## Search among crystals of 5 elements for a target band gap

To find which of 10 crystals of 5 elements has a band gap of 1.383 eV within 0.100 eV, I calculated the candidates one by one with GLLB-SC in GPAW 26.7.0. Before these calculations, I relaxed all structures with r2SCAN.

The following table lists the mean atomic mass of each candidate, which was known before the search.

```
candidate	mean atomic mass (u)
Mg3ZnCd2Se3S3 (Cm)	58.02
ZrHfTiSiO8 (P2)	39.47
ZrHfTiPb3O9 (P3m1)	72.21
Ba2GeTeSe2S (Pm)	94.98
Sn2Pb4Te4SeS (Cm)	140.64
MgZnCdHgTe4 (Aem2)	114.14
Mg2ZnHgTe3S (Pmm2)	91.18
HfAlGaMoO8 (Cm)	41.59
Zn4SiGeSn2N8 (P1)	44.48
Zn2CdHg2PbS6 (P1)	86.99
```

In earlier results for crystals of 5 elements, the ones whose mean atomic mass is higher mostly have a band gap that is smaller. This trend, which I apply only within crystals of 5 elements, guided the choice. The band gap of Zn4SiGeSn2N8, the first candidate, is 2.341 eV. Because this is too high, I picked Mg3ZnCd2Se3S3 next, with a higher mean atomic mass (58.02 u). The calculation yields 3.217 eV. The result of Mg3ZnCd2Se3S3 departs from the expected trend and moves away from the target, so more than the mean atomic mass is involved. The search went on. Since the result exceeds the target, the next candidate has a higher mean atomic mass. I took Ba2GeTeSe2S (94.98 u) and obtained 2.359 eV. Linearly, the last two results suggest a mean atomic mass of roughly 137.02 u. The nearest remaining candidate, Sn2Pb4Te4SeS (140.64 u), gives 0.953 eV. Because this is too low, I picked MgZnCdHgTe4 next, with a lower mean atomic mass (114.14 u). The calculation yields 1.387 eV. This crystal is therefore the one I was looking for.